**Selecting a crystal from films with (11-20) faces by its electron affinity**

Among 10 films with (11-20) faces, the workflow searches for one with an electron affinity of 3.77 eV within 0.03 eV. The electron affinity is obtained from BLYP calculations in VASP 6.6.1, one candidate at a time. The crystal structures used here were relaxed beforehand with PBEsol.

Before the search begins, the band gap of each candidate is taken from earlier calculations and listed in the table that follows.

```
candidate          crystal structure    film  band gap (eV)
AlAuTe2(11-20)                  P3m1   8.8 Å          1.137
GeS(11-20)                       R3m   5.6 Å          0.617
AlInCdO4(11-20)                  R3m   8.3 Å          1.324
GaInTe2(11-20)                  R-3m   4.2 Å          0.493
SnGeSiC(11-20)                   R3m   7.5 Å          0.186
GeTe(11-20)                      R3m  10.4 Å          0.616
YAlN2(11-20)                    R-3m   9.6 Å          1.516
Al2GaIn2P5(11-20)                R3m   8.0 Å          1.448
In2AsP(11-20)                   P3m1   6.3 Å          1.109
ZnSnSbAs(11-20)                  R3m  10.6 Å          0.385
```

Among films with (11-20) faces, a larger band gap has mostly gone with a smaller electron affinity in earlier results. This trend guides the choice of candidates. The search begins with YAlN2(11-20), which gives 1.56 eV. To bring the value up, the next candidate should have a smaller band gap. The choice is SnGeSiC(11-20), at 0.186 eV, which gives 4.05 eV. By a straight line through the two latest results, the target lies near a band gap of 0.336 eV. So next is ZnSnSbAs(11-20), at 0.385 eV: 4.18 eV. With ZnSnSbAs(11-20), the result moved away from the target instead of toward it. The band gap is a useful guide but not a complete one, and the search continues. Since the value is too high, a candidate with a larger band gap is chosen next. This is GeS(11-20), whose band gap is 0.617 eV, and its result is 3.76 eV. This value matches 3.77 eV within the tolerance, so this crystal is the one that was looked for.